### Looking for the right formation energy among crystals that contain boron

Here the goal is a formation energy of 0.62 eV/atom, to within 0.05 eV/atom, and the candidates are 13 crystals that contain boron. Using rVV10 in the unnamed code, we calculate them one at a time. Earlier calculations already give the mean nearest-neighbour distance of each candidate, as listed below.

| candidate | structure | mean nearest-neighbour distance (Å) |
|---|---|---|
| BN | rock salt | 1.7641 |
| Ga3B5P2N6 | P3m1 | 1.7479 |
| InB5SbN5 | P3m1 | 1.6442 |
| B2PN | Imm2 | 1.6225 |
| GaB3As2N2 | Pmm2 | 1.6444 |
| AlB5As6 | P-62m | 2.0080 |
| AlB2N3 | C2/m | 1.5012 |
| B2TeC | R3m | 1.8037 |
| AlB2Sb3 | Amm2 | 2.2344 |
| AlBPN | P3m1 | 1.9237 |
| Al2B2PN3 | P-6m2 | 1.8623 |
| AlGaBN3 | P-3m1 | 1.7429 |
| AlB2AsN2 | Cm | 1.6179 |

The choice is guided by a pattern seen earlier in crystals that contain boron. Those whose mean nearest-neighbour distance is larger mostly have a higher formation energy.

The search begins with B2PN, giving -0.09 eV/atom. Since the value falls short, we look for a larger mean nearest-neighbour distance and choose Al2B2PN3, with 1.8623 Å. Its result is 0.93 eV/atom. On a straight line through the last two results, the target falls at a mean nearest-neighbour distance of about 1.7894 Å. So we try B2TeC, the closest one left at 1.8037 Å, and get 0.78 eV/atom. The linear estimate from the last two results is a mean nearest-neighbour distance of about 1.7412 Å. That makes AlGaBN3, with 1.7429 Å, the nearest remaining match, and it gives -0.22 eV/atom. A linear estimate from the last two results points to a mean nearest-neighbour distance near 1.7940 Å. Of those still untested, BN is closest at 1.7641 Å, and it comes out at 0.62 eV/atom. That matches the target of 0.62 eV/atom, so this crystal is the one the search was after.